**Finding the pressure that gives MgH2O2 (P-3m1) the right band gap**

The aim here is to find the pressure at which the band gap of MgH2O2 (P-3m1) reaches 4.72 eV, within 0.02 eV. Calculations with PBEsol+D3(BJ) in GPAW 26.7.0 provide the answer. Because runs can only be performed at 0, 1.5, 3 and 6 GPa, the question comes down to choosing among these settings.

The search begins at 0 GPa, where the result is 4.59 eV. Since the opening run was already at an extreme setting and fell short, the search could only move in one direction from there. It turned next to 1.5 GPa, which yields 4.72 eV. That is within the tolerance, so the search ends there, after two runs.